The target is an in-plane stress of -1.9 GPa for GaAlP2 (P3m1). A deviation of up to 0.4 GPa is acceptable. We change the biaxial strain in the (0001) plane and calculate with PET-MAD-S 1.6 in UPET. Only the following settings can be chosen for a run: -2, -1, +1 and +2 %.

First we try -2 %. We obtain -4.1 GPa.

The current value is too low. Here the physics helps, since more stretching needs more tensile stress. The next setting is therefore -1 %. It gives -2.0 GPa.

This is within the tolerance. So the search stops here.